### Locating a crystal of a given surface energy among films with (11-20) faces

Which of 10 films with (11-20) faces reaches a surface energy of 0.59 J/m² within 0.09 J/m²? We answer this by calculating each candidate in turn with PET-OMAD-S+D3(BJ) in UPET. The table below lists the mean nearest-neighbour distance of every candidate from earlier calculations.

```
candidate         crystal structure    film  mean nearest-neighbour distance (Å)
Cd2SeS(11-20)                   R3m   6.3 Å                               2.4928
AlB2P3(11-20)                  P3m1   5.1 Å                               1.9834
K4ZnAs2(11-20)                 R-3m  14.2 Å                               2.8093
YScAlN3(11-20)                 P3m1   9.5 Å                               2.0462
YScInN3(11-20)                 P3m1   8.4 Å                               2.1818
YAgSe2(11-20)                  P3m1   6.2 Å                               2.5935
ZnBeCdSe3(11-20)               P3m1   4.0 Å                               2.2897
InN(11-20)                 wurtzite   7.2 Å                               2.0936
Hg3TeS2(11-20)                 P3m1   4.3 Å                               2.5049
Zn4CdS5(11-20)                  R3m   7.7 Å                               2.2797
```

The search draws on earlier results for films with (11-20) faces, in which the surface energy is mostly lower where the mean nearest-neighbour distance is larger.

The search starts with Zn4CdS5(11-20) and yields 0.69 J/m². The result exceeds the target. We therefore pick ZnBeCdSe3(11-20), whose mean nearest-neighbour distance is larger at 2.2897 Å, and obtain 0.50 J/m². This crystal meets 0.59 J/m², and the search concludes.